## Tuning the ionisation energy of ZnTe (zinc blende) through the thickness of a film with (110) faces

Which thickness of a film with (110) faces brings the ionisation energy of ZnTe (zinc blende) to 6.268 eV, within 0.010 eV? PBE0@PBE calculations in GPAW give the answer. Before these calculations, the crystal structures had been relaxed with PBEsol. Settings are limited to 4.3, 8.6, 13 and 17.3 Å.

At 17.3 Å, the first run gives 6.016 eV. The opening run took the outermost setting and fell short of the target. This leaves a single direction open. Moving to 8.6 Å gives 6.070 eV. The last step went the right way but not far enough, so the next run goes further, to 4.3 Å: 6.270 eV. This is within tolerance of the target, so the search ends.

All runs described above, in the order they were made:

| thickness (Å) | ionisation energy (eV) |
|---|---|
| 17.3 | 6.016 |
| 8.6 | 6.070 |
| 4.3 | 6.270 |